## The pressure at which Co3Cu5 (P-6m2) attains a chosen lattice parameter c

We next determine the pressure that gives Co3Cu5 (P-6m2) a lattice parameter c of 6.99 Å, within 0.01 Å, through a series of PBE calculations in the unnamed plane-wave code. Runs are available at 0, 4, 8 and 12 GPa and at no other settings.

At 0 GPa, the starting point, the result is 7.11 Å. The value so far is too high. Since pressure usually shortens the lattice parameters, the next run moved to 4 GPa, which gave 7.05 Å. Following a straight line through the two most recent runs, we expect the target around 8.0 GPa. At 8 GPa, the nearest available setting, we obtain 6.99 Å. That result lies within the tolerance, and no further runs were needed. The search took three runs in total.

We list the complete sequence of runs below, from first to last.

\begin{tabular}{lr}
\hline
pressure (GPa) & c (Å) \\
\hline
0 & 7.11 \\
4 & 7.05 \\
8 & 6.99 \\
\hline
\end{tabular}